**Searching crystals that contain boron for a chosen minimum direct gap**

The aim is to find, among 8 crystals that contain boron, one with a minimum direct gap of 8.36 eV, within 0.09 eV. Candidates are calculated one after another with PBE in Quantum ESPRESSO. Earlier calculations give the formation energy for each candidate, as listed below.

```
candidate   structure  formation energy (eV/atom)
Al2Ga2BP5         R3m                     -0.3460
Hg2B2O5           P-1                     -1.4537
LiBC         P6_3/mmc                     -0.4300
B4PN3              Cm                     -0.5779
Al3B2As3P2        R3m                     -0.1895
Na2ZrAlBO6        R3m                     -2.4919
LiBF4            Cmcm                     -2.9454
B2Te5            I4/m                      0.2183
```

The search relies on a trend seen in earlier results for crystals that contain boron. Those with a higher formation energy mostly have a smaller minimum direct gap.

The first candidate is Hg2B2O5. Its minimum direct gap comes out as 2.78 eV. That is too low, so the next candidate has a lower formation energy: LiBF4, with -2.9454 eV/atom. It gives 8.38 eV. That matches the target of 8.36 eV, so this is the crystal sought. The search stops here.